The question is which of 12 crystals that contain vanadium has a maximum zone-centre phonon frequency without LO shift of 641.7 cm⁻¹, within 20.0 cm⁻¹. We calculate the maximum zone-centre phonon frequency without LO shift with PET-OMat-S in UPET 0.3.1, one candidate at a time.

So before starting, here is the volume per atom of each candidate, as found in earlier calculations.

| candidate | volume per atom (Å³) |
|---|---|
| Hf2TiVO8 (Pmm2) | 12.9 |
| HfTi2VSi4 (Pmmm) | 15.0 |
| Zr2HfVO8 (Pmm2) | 11.0 |
| V2CoIrSi8 (R3m) | 14.6 |
| VFeSi (half-Heusler) | 13.6 |
| Ta3VC2 (P3m1) | 13.2 |
| Li2NbVSe6 (P4/m) | 22.1 |
| ZrVMoN3 (Imm2) | 10.7 |
| RbV2SbO6 (I-42m) | 12.0 |
| LiVSe2 (R-3m) | 18.6 |
| VSiGe (I4mm) | 13.9 |
| Ti2VMoSi8 (P4/mmm) | 13.8 |

Earlier results for crystals that contain vanadium show that those with a larger volume per atom mostly have a lower maximum zone-centre phonon frequency without LO shift. That gives us a way to choose the next candidate. Let's begin with VSiGe. Its maximum zone-centre phonon frequency without LO shift is 309.5 cm⁻¹. Too low. We go to a smaller volume per atom and take ZrVMoN3, whose volume per atom is 10.7 Å³. That gives 789.3 cm⁻¹. If we draw a straight line through the last two points, the target sits at a volume per atom near 11.7 Å³. The closest remaining candidate is RbV2SbO6, at 12.0 Å³, which gives 753.1 cm⁻¹. The value is above the target, so we move to VFeSi, with its larger volume per atom of 13.6 Å³. It gives 332.9 cm⁻¹. A linear estimate from the last two results points to a volume per atom of roughly 12.4 Å³. So we take Hf2TiVO8, whose volume per atom is 12.9 Å³, and get 679.4 cm⁻¹. The linear estimate says a volume per atom of about 13.0 Å³. The best match left is Ta3VC2, with 13.2 Å³, and it comes out at 643.8 cm⁻¹. This is close enough to the target of 641.7 cm⁻¹, so the search can stop with this crystal.